Here we search for a density of states near the Fermi level of 0.21 states/eV per atom, within 0.02 states/eV per atom, among 13 crystals that contain tin. Candidates are calculated one at a time with rev-vdW-DF2 in CP2K 2026.2. For the geometry, we used structures that had already been relaxed with PBE.

The table below lists the mean atomic mass of each candidate, which is already known.

```
candidate	structure	mean atomic mass (u)
SnGeSiC	P3m1	58
Mo2Ge2SnC	P3m1	78
Au3Pd3Sn2	R-3m	143
SiGe2Sn	P3m1	73
CuAuPtSn	F-43m	144
AuSn4	Ccce	134
Si3SnC2	P3m1	38
Si5Ge4Sn	R3m	55
InAuPtSn	F-43m	156
Ge2SnPb2C	P3m1	115
Ge5Sn	P3m1	80
Sn5Sb	Cm	119
CuAg5Sn2	Pmm2	105
```

Earlier results for crystals that contain tin show that those with a higher mean atomic mass mostly have a higher density of states near the Fermi level. We use this to guide the choice.

The first candidate is Ge5Sn, and its density of states near the Fermi level comes out as 0.07 states/eV per atom.

That is too low, so the next candidate should have a higher mean atomic mass: Ge2SnPb2C, with 115 u. It gives 0.21 states/eV per atom.

This lies within the tolerance of the target, so we have found our crystal.